Finding a crystal with a target gap between filled and empty levels among vanadium-doped crystals

Among 11 vanadium-doped crystals, we want one with a gap between filled and empty levels of 0.481 eV, give or take 0.050 eV. The calculations use r2SCAN+rVV10 in the unnamed plane-wave code and treat one candidate per run. Earlier calculations have already provided the distance to the site's neighbours of these candidates. They are listed here.

```
candidate,crystal structure,defect,mean distance to neighbours (Å)
PbTiO3,P4mm,"V-doped, cell of 40 atoms",1.9043
ZrTiO4,P2/c,"V-doped, cell of 36 atoms",1.9648
Sb2S3,Pnma,"V-doped, cell of 40 atoms",2.4725
PbTe,rock salt,"V-doped, cell of 32 atoms",3.0012
ZnAg2GeTe4,I-4,"V-doped, cell of 32 atoms",2.5824
WMo2Te4Se2,P-6m2,"V-doped, cell of 36 atoms",2.5246
ZnAg2SnS4,I-42m,"V-doped, cell of 32 atoms",2.2337
Ta3N5,Cmcm,"V-doped, cell of 48 atoms",2.0534
W4Te3Se5,Pm,"V-doped, cell of 24 atoms",2.5503
Cu2SiS3,Cc,"V-doped, cell of 36 atoms",2.2576
InGaZnO4,R3m,"V-doped, cell of 28 atoms",2.0661
```

In earlier results for vanadium-doped crystals, the gap between filled and empty levels has mostly been smaller where the distance to the site's neighbours is larger, so the distance to the site's neighbours serves as a guide for picking candidates.

The search begins with V-doped PbTiO3, whose gap between filled and empty levels is 1.138 eV.

That is too high, so the next candidate has a larger distance to the site's neighbours: V-doped Cu2SiS3, with 2.2576 Å. It gives 0.135 eV.

From a straight line through the last two points, the target should lie near a distance to the site's neighbours of 2.1357 Å. Among the remaining candidates, V-doped InGaZnO4 (2.0661 Å) is closest, and it yields 0.462 eV.

Since this matches 0.481 eV within the tolerance, the search ends with this crystal.